This memo reports a search for the biaxial strain in the (0001) plane at which NbFe2 (P6_3/mmc) has a density of 8.983 g/cm³, to within 0.020 g/cm³. All runs use SevenNet-0 in SevenNet. Only the following settings can be checked: -4.5, -3, -1.5 and 0 %.

First, at −4.5 %: 9.128 g/cm³.

The value so far is too high. Since stretching a crystal usually lowers its density, the next run moves to −3 %, which gives 8.985 g/cm³. Since this is within tolerance, the search ends after two runs.